### Setting the mean nearest-neighbour distance of Sn2SeS3 (P3m1) through the pressure

The question is at which pressure the mean nearest-neighbour distance of Sn2SeS3 (P3m1) reaches 2.5823 Å, within 0.0010 Å. I answer it with r2SCAN+D3(BJ) calculations in GPAW. The available runs cover 0, 1, 2 and 4 GPa, with nothing in between.

My first run is at 0 GPa. It gives 2.5961 Å. The value so far is too high. Since pressure usually brings the atoms closer together, I move to 1 GPa, which gives 2.5894 Å.

A straight line through the last two results points to about 2.1 GPa. I run 2 GPa, the closest setting available, and it gives 2.5830 Å. That meets the target: at 2 GPa the value is 2.5830 Å, after three runs in all.